Problem: find the biaxial strain in the (0001) plane for which the density of AlInCO (P3m1) equals 5.157 g/cm³ within a tolerance of 0.010 g/cm³. Calculations use PET-OMAD-S in UPET. Consider only -2.4, -1.2, 0, +1.2 and +2.4 %, since runs at any other setting are not possible here.

We begin at +2.4 % and obtain 5.027 g/cm³.

The current result is too low. It is known that stretching a crystal usually lowers its density. The search therefore moves to +1.2 %, which gives 5.085 g/cm³.

From the last two runs, a linear estimate gives −0.3 %. The run at the nearest setting, 0 %, yields 5.152 g/cm³.

The tolerance is satisfied, and the search is complete.